# Finding a match for a given elastic constant C12 in crystals of two elements

This memo tracks a search over 11 crystals of two elements. Target elastic constant C12: 46 GPa, within 1 GPa. Runs use revPBE+D3(BJ) in Quantum ESPRESSO 7.5, one crystal at a time. Earlier runs already give the volume per atom for all candidates. See the table.

| candidate | volume per atom (Å³) |
|---|---|
| MgTe (zinc blende) | 32.283 |
| ZnTe (zinc blende) | 27.745 |
| Li3Cd (Fm-3m) | 15.880 |
| ZnCl2 (P4_2/nmc) | 23.524 |
| BaO (rock salt) | 21.469 |
| HgSe (zinc blende) | 29.150 |
| HgTe (zinc blende) | 34.813 |
| CaO (rock salt) | 13.646 |
| SrO (rock salt) | 17.098 |
| Li3Au (Fm-3m) | 13.421 |
| MgO (rock salt) | 9.234 |

Earlier results for crystals of two elements show that a larger volume per atom mostly goes with a lower elastic constant C12. This guides the choice.

MgTe is calculated first and gives 35 GPa. The value falls short. A crystal with a smaller volume per atom should help. HgSe, at 29.150 Å³, gives 46 GPa. Result accepted: HgSe, with 46 GPa. Total: two runs.